For Si5Sn2C (Cmm2), we are looking for the pressure that gives a lattice parameter c of 5.468 Å within 0.004 Å. Each run is a PBEsol calculation in GPAW. For now, the set of settings we can run is limited to 0, 1, 2, 3 and 4 GPa.

The first run, at 0 GPa, gives 5.518 Å.

So far the result is too high. Since pressure usually shortens the lattice parameters, we moved to 2 GPa next, and that gave 5.482 Å.

The linear estimate from the two most recent runs is about 2.8 GPa, so we went to the nearest available setting, 3 GPa. That gives 5.467 Å.

With that inside the tolerance, we can stop. The search used three runs altogether.

The runs above are summed up in the table that follows, in the order we ran them.

```
pressure (GPa),c (Å)
0,5.518
2,5.482
3,5.467
```